Among 9 crystals that contain arsenic, one was sought with a minimum direct gap of 1.767 eV, within 0.070 eV. The rSCAN calculations, run in GPAW 26.7.0, took one candidate at a time. The atomic positions and cells came from an earlier relaxation with r2SCAN. Each candidate's mean atomic mass was already available and is listed below.

```
candidate,structure,mean atomic mass (u)
Al3AsP2,P3m1,36.3
AlGa3SbAs3,Pmm2,72.8
AlAs,zinc blende,51.0
Al2GaAs3,P3m1,58.1
Mg3As2,Pn-3m,44.6
GaIn5As3P3,P3m1,80.1
In2BAsP2,Imm2,62.9
Al2InAs3,P3m1,65.6
Al5Ga3As8,P3m1,59.0
```

This rule held for crystals that contain arsenic in earlier results: those with a higher mean atomic mass mostly had a smaller minimum direct gap. It shaped the order of the search.

The calculation for In2BAsP2, the first candidate, gave 0.886 eV. Too low, and the search moved to a lower mean atomic mass, choosing AlAs (51.0 u), which gave 2.590 eV. A straight line through the last two results put the target at a mean atomic mass of about 56.7 u. Of the remaining candidates, Al2GaAs3 came nearest, with 58.1 u, and it gave 1.599 eV. The search ended without a match. Judging by the results so far and the rule that had guided the search, the crystal we wanted should have had a mean atomic mass between 51.0 u and 58.1 u, yet none of the untried candidates fell in that range. The closest result, after three runs, was that of Al2GaAs3, at 1.599 eV.